# A crystal with a set in-plane Young's modulus among sheets that contain tellurium

Goal: find among 12 sheets that contain tellurium one with an in-plane Young's modulus of 14.1 N/m within 1.0 N/m. Candidates are calculated one after another using CHGNet 0.3.0 in the chgnet package. Known mean nearest-neighbour distances from earlier calculations, listed by candidate:

```
candidate	mean nearest-neighbour distance (Å)
TiTe2	2.7749
Hf2TeSe3	2.7023
Ga6Te5Se	2.5713
Hf2Te3Se	2.7703
Ga2TeSe	2.5373
ZrTe2	2.9228
TiTeS	2.5555
MoTeS	2.5329
Bi2Te3	3.0801
MoTe2	2.7193
Hf3TeSe2S3	2.5930
SnTeS	2.7538
```

Earlier results for sheets that contain tellurium show a trend. Those with a larger mean nearest-neighbour distance mostly have a lower in-plane Young's modulus. This guides the choice of the next candidate.

The search starts with Bi2Te3, which gives 6.9 N/m.

That is too low. Next comes a crystal with a smaller mean nearest-neighbour distance: ZrTe2, at 2.9228 Å. It gives 14.6 N/m.

The target was 14.1 N/m. This crystal meets it. No further candidates are needed.